### Search over thickness of a film with (100) faces for a target electron affinity of CdCu2GeSe4 (I-42m)

Goal: an electron affinity of 4.3 eV (tolerance 0.1 eV) for CdCu2GeSe4 (I-42m), by adjusting the thickness of a film with (100) faces. Method: PBE in SIESTA 5.4.2. I took the structures from an earlier relaxation at the PBEsol level. In this setup, runs are possible only at 5.7, 8.6, 11.5 and 14.3 Å.

I started at 11.5 Å and obtained 4.7 eV. The value is above the target. To find the direction, I tried 5.7 Å, which gave 4.3 eV. The result lies within the tolerance of the target, so no further runs are needed.